The question considered here is the share of Ga replaced by Al at which GaInN2 (Pm) attains a mean nearest-neighbour distance of 2.0143 Å, with a tolerance of 0.0020 Å. Calculations with SevenNet-0, carried out in SevenNet, are used to answer it. Calculations are available only at 0, 25, 50, 75 and 100 %.

A first calculation at 75 % yields 1.9909 Å. This is below the target. As a single run does not show which direction to take, a second run is made at 25 %. It gives 2.0141 Å. This is within the tolerance of the target, and the search ends here.